Task: find the biaxial strain in the (001) plane that gives LiInO2 (I4_1/amd) a minimum direct gap of 2.459 eV, within 0.006 eV. The answer comes from WC calculations done in Quantum ESPRESSO 7.5. The structures come from an earlier relaxation with PBEsol. The available settings are -1, 0, +1 and +2 %, and no others can be run.

A first run at 0 % gives 2.501 eV. The value lies above the target. Since the direction is not yet known, a second run follows at −1 %. It gives 2.515 eV.

The last step went the wrong way. The next run is on the other side, at +1 %, and gives 2.462 eV. That meets the target within the tolerance, so the search finishes with three runs.